# Finding the biaxial strain in the (001) plane that gives NiPdGe2 (Pmc2_1) a target mean nearest-neighbour distance

Here we search for the biaxial strain in the (001) plane that brings the mean nearest-neighbour distance of NiPdGe2 (Pmc2_1) to 2.395 Å within 0.001 Å, using PET-MAD-S 1.6 in UPET. Only -4.5, -3, -1.5 and 0 % can be chosen as settings for a run.

The starting run at 0 % comes out at 2.397 Å.

The value so far is too high. Since stretching a crystal usually moves its atoms apart, the next run uses -3 %, which gives 2.389 Å.

The runs at -3 % and 0 % enclose the target. The next one, at -1.5 %, gives 2.392 Å.

Here the search ends without a match. The results for -1.5 % and 0 % lie on either side of 2.395 Å, and both are outside the tolerance. The better of the two is 0 %, at 2.397 Å. Linear interpolation puts the target at about -0.6 %.